### Finding the pressure that gives PtMo3 (Pm-3n) a chosen volume per atom

In this part I wanted to find out at which pressure the volume per atom of PtMo3 (Pm-3n) reaches 14.814 Å³, within 0.040 Å³. To answer this I ran calculations with HSE06 in VASP. The settings available to me were 0, 5, 10 and 20 GPa, and no others.

At 0 GPa, where I began, the value came out as 15.260 Å³.
Because pressure lowers the volume per atom, and my value was too high, I tried 5 GPa next and obtained 15.013 Å³.
I drew a straight line through my last two results, which crosses the target near 9.0 GPa. The nearest setting available was 10 GPa, giving 14.787 Å³.
Since this lies within the tolerance, I took it as the final result and stopped.